Which of 12 crystals of space group P3m1 that contain tin has a mean nearest-neighbour distance of 2.41 Å, within 0.02 Å? The mean nearest-neighbour distance is calculated with rev-vdW-DF2 in CP2K 2026.2, one candidate at a time.

For every candidate, the mean atomic mass is known in advance, as listed here.

\begin{tabular}{lr}
\hline
candidate & mean atomic mass (u) \\
\hline
TiSn2Se3S3 & 68.71 \\
NbSnSe2S2 & 72.28 \\
SnSeS & 76.58 \\
ZrSn2Se3S3 & 73.53 \\
PtSnS4 & 73.67 \\
HfSnTe4 & 134.60 \\
ZrHfSnSe6 & 95.81 \\
Si5Ge2Sn & 50.55 \\
HfSn2Se3S3 & 83.22 \\
Ge3SnC4 & 48.08 \\
TiSnTe4 & 112.83 \\
K2Sn2SbP & 78.06 \\
\hline
\end{tabular}

As a guide, earlier data on crystals of space group P3m1 that contain tin show that the mean nearest-neighbour distance is mostly larger for those whose mean atomic mass is higher. First, HfSnTe4 is calculated. Its mean nearest-neighbour distance is 2.95 Å. This is above the target, so the next candidate has a lower mean atomic mass: HfSn2Se3S3, with a mean atomic mass of 83.22 u. It gives 2.66 Å. Too high. Moving to a lower mean atomic mass, the next candidate is TiSn2Se3S3 (68.71 u), with a result of 2.63 Å. The value lies above the target, so Ge3SnC4, whose mean atomic mass is lower at 48.08 u, is calculated next. It gives 1.97 Å. With the result too low, the search turns to a higher mean atomic mass. Si5Ge2Sn, with 50.55 u, gives 2.42 Å. The result agrees with the target of 2.41 Å within the tolerance. The search ends with this crystal.